Which of the crystals of space group R3m has the band gap we are after?

We have 13 crystals of space group R3m and want the one with a band gap of 0.393 eV, allowing 0.050 eV. The band gap is calculated with HSE03 in VASP for one candidate at a time. For the geometry, we used structures that had already been relaxed with PBE+D3(BJ). For every candidate, the mean atomic mass is known in advance. Here are the values:

| candidate | mean atomic mass (u) |
|---|---|
| MnBiSbTe4 | 128.01 |
| In2TeSe | 109.05 |
| ZnPbSe2 | 107.63 |
| BiSbTeSe2 | 123.26 |
| NiICl | 73.68 |
| GaInSeS | 73.89 |
| AlSbTeSe2 | 86.86 |
| InSe | 96.90 |
| Bi2Sb2Se3S3 | 99.46 |
| BiSbTe2Se | 132.98 |
| Al2TeSe | 65.13 |
| BiSbTe3 | 142.71 |
| Bi2Sb2Te3S3 | 114.05 |

Earlier results for crystals of space group R3m show that those with a higher mean atomic mass mostly have a smaller band gap. We use this to guide the choice.

For In2TeSe, our first candidate, the calculation gives 0.480 eV.

The result is above the target. We therefore pick a crystal with a higher mean atomic mass, Bi2Sb2Te3S3 (114.05 u), and get 0.628 eV.

The result for Bi2Sb2Te3S3 moved away from the target, against the rule of thumb. So the mean atomic mass is not all that counts. We continue the search. Since we are above the target, we move to a higher mean atomic mass and try MnBiSbTe4, with a mean atomic mass of 128.01 u. This gives 0.345 eV.

This lies within the tolerance of the target, so we have found our crystal.